At which biaxial strain in the (001) plane does La4ZnHgSe8 (I-4) attain a band gap of 1.45 eV within 0.01 eV? I address this question with PBEsol+U in VASP. The geometries come from an earlier relaxation with PBE, not from the method used for the properties. Calculations were feasible at -2, -1, 0, +1 and +2 % and at no other setting.

I start at 0 % and obtain 1.41 eV.

The value lies below the target. With only one point I cannot tell the direction, so I try -1 % next and obtain 1.36 eV.

The last two runs, joined by a straight line, put the target at roughly +0.8 %. At +1 %, the nearest available setting, I find 1.43 eV.

Drawing a straight line through the two most recent results, I place the target at about +1.6 %. The calculation at +2 %, the closest setting available, yields 1.45 eV.

The result agrees with 1.45 eV within the tolerance, which concluded the search. In total I made four runs.